Which of 10 crystals of space group P3m1 that contain phosphorus had a minimum direct gap of 2.52 eV, to within 0.07 eV, was determined by calculating one candidate at a time with HSE06 in the unnamed code. The crystal structures had been relaxed beforehand with PBEsol.

For all candidates, the mean atomic mass had been known in advance:

```
candidate  mean atomic mass (u)
B3Sb2P                     51.2
MgGePN                     35.5
LiPSO                      21.5
Al2InAsP2                  50.9
Al3Sb2P                    59.2
Ga2AsP                     61.3
Al2AsP                     40.0
B2PN                       16.7
AlGa2As2P                  57.9
In2AsP                     83.9
```

Among crystals of space group P3m1 that contain phosphorus, a higher mean atomic mass had mostly gone with a smaller minimum direct gap in earlier results, and the candidates were chosen accordingly.

Calculation began with MgGePN, whose minimum direct gap came out at 2.81 eV.

The value lay above the target. Al2InAsP2, with a higher mean atomic mass of 50.9 u, was calculated next and gave 2.55 eV.

The result matched the target of 2.52 eV within the tolerance, so this crystal was the one sought.